Which of 12 crystals that contain indium has a shear modulus of 56 GPa, within 2 GPa? We calculate the shear modulus for one candidate at a time with MACE-MPA-0 in MACE 0.3.16.

Earlier calculations give the formation energy of each candidate, as listed below.

```json
[
  {"candidate": "Y5In3O12", "structure": "P1", "formation energy (eV/atom)": -2.91},
  {"candidate": "Al3In2As3P2", "structure": "Imm2", "formation energy (eV/atom)": -0.41},
  {"candidate": "Al2GaIn2As2P3", "structure": "Pm", "formation energy (eV/atom)": -0.37},
  {"candidate": "Ga3InAs4", "structure": "Cm", "formation energy (eV/atom)": -0.31},
  {"candidate": "AlIn5As6", "structure": "Cm", "formation energy (eV/atom)": -0.27},
  {"candidate": "Na10In2Se3S5", "structure": "P1", "formation energy (eV/atom)": -1.02},
  {"candidate": "GaInAsN", "structure": "Pc", "formation energy (eV/atom)": -0.03},
  {"candidate": "In3O4", "structure": "Fd-3m", "formation energy (eV/atom)": -1.58},
  {"candidate": "In5P3N2", "structure": "R3m", "formation energy (eV/atom)": 0.02},
  {"candidate": "AlGa4InAs6", "structure": "P3m1", "formation energy (eV/atom)": -0.34},
  {"candidate": "AlGa2In2N5", "structure": "Imm2", "formation energy (eV/atom)": -0.46},
  {"candidate": "YSc2InN4", "structure": "Pmmm", "formation energy (eV/atom)": -1.29}
]
```

The choice is guided by earlier results for crystals that contain indium: those whose formation energy is higher mostly have a shear modulus that is lower.

Starting with In3O4, the calculation gives 33 GPa. That is too low, so we turn to a crystal with a lower formation energy: Y5In3O12, whose formation energy is -2.91 eV/atom. It gives 57 GPa. That makes it the crystal the search was after, and it ends after two runs.